Identification of a crystal with a given Fermi velocity among crystals that contain arsenic

The question is which of 11 crystals that contain arsenic has a Fermi velocity of 4.44 ×10⁵ m/s, within 0.20 ×10⁵ m/s. The Fermi velocity is calculated for one candidate at a time with PBEsol in SIESTA 5.4.2.

Earlier calculations provide the mean nearest-neighbour distance for all candidates. These values are collected below.

```
candidate  structure  mean nearest-neighbour distance (Å)
InAs       rock salt                               2.8441
GaInAsN         Pmm2                               2.1919
WAs           I4_1md                               2.5575
Ge2SnAs         Pmm2                               2.7832
CdSnAs2         R-3m                               2.8319
GaBiAsP         Pmm2                               2.5200
AlAs       rock salt                               2.6376
AsTe       NiAs type                               2.9710
Hf2AsC          R-3m                               2.4193
TaAs2         I4/mmm                               2.7628
ZnGeAsN         P3m1                               2.1169
```

In earlier results for crystals that contain arsenic, the mean nearest-neighbour distance and the Fermi velocity mostly rise together, a larger mean nearest-neighbour distance corresponding to a higher Fermi velocity. This trend directs the search. For AlAs, the first candidate, the calculation gives 7.54 ×10⁵ m/s. Too high a result calls for a smaller mean nearest-neighbour distance. The candidate GaInAsN, at 2.1919 Å, gives 5.30 ×10⁵ m/s. The result exceeds the target. The next candidate is therefore ZnGeAsN, whose mean nearest-neighbour distance is smaller at 2.1169 Å. Its result is 4.33 ×10⁵ m/s. The crystal sought has thereby been found, after three runs in total.